Which of 14 crystals of space group I-42m has a maximum zone-centre phonon frequency without LO shift of 791.70 cm⁻¹, within 20.00 cm⁻¹? To answer this, the maximum zone-centre phonon frequency without LO shift is calculated candidate by candidate at the PBEsol level using the unnamed code. The volume per atom of each candidate, known from earlier calculations, is listed below.

```
candidate,volume per atom (Å³)
K3TaO8,14.96
SrLaNb2O6,12.91
AlAgHg2Te4,32.10
ZnCu2GeSe4,21.40
BaCaZr2O6,13.71
CaTi2PbO6,11.57
LiAlCd2Se4,25.42
Cu3PS4,16.77
CdAg2SiTe4,30.52
Cu3SbSe4,22.13
Au3PS4,20.44
Ag3PS4,20.82
Mg2GaAgSe4,25.20
Cu2HgGeS4,19.46
```

For crystals of space group I-42m, earlier data suggest that the maximum zone-centre phonon frequency without LO shift is mostly lower where the volume per atom is larger, which is used to direct the search.

Ag3PS4 is calculated first and gives 477.46 cm⁻¹. Since the result lies below the target, the next candidate should have a smaller volume per atom. The choice is CaTi2PbO6 (11.57 Å³), giving 796.78 cm⁻¹. This crystal thus satisfies the target, and the search ends after two runs in total.